For MnPbO4 (Cmmm), the biaxial strain in the (001) plane was sought at which the volume per atom equals 11.479 Å³ to within 0.030 Å³, using Quantum ESPRESSO with PBE. Calculations are available only at -3.6, -2.4, -1.2 and 0 %.

The first run, at 0 %, gave 12.027 Å³. Because stretching a crystal usually gives it more volume, a result that is too high indicates on which side the next setting lies. -1.2 % was therefore run, giving 11.842 Å³. A linear estimate from the last two results places the target near -3.6 %. The closest available setting is -3.6 %, which gave 11.496 Å³. This is within the tolerance of the target, and the search was ended after three runs.